This entry tracks a search for the biaxial strain in the (0001) plane that brings the volume per atom of NaInO2 (R-3m) to 12.829 Å³, within 0.020 Å³, using PBEsol calculations in Quantum ESPRESSO. Calculations are available only at the following settings: 0, +0.8, +1.6 and +2.4 %.

Starting from 0 %, the first result is 12.421 Å³. The value so far is too low. Since stretching a crystal usually gives it more volume, the next setting to try is +1.6 %, which gives 12.695 Å³.

From the last two runs, a linear estimate places the target at about +2.38 %. At +2.4 %, the closest available setting, the result is 12.832 Å³. This is within the tolerance of the target, so the search stops here after three runs.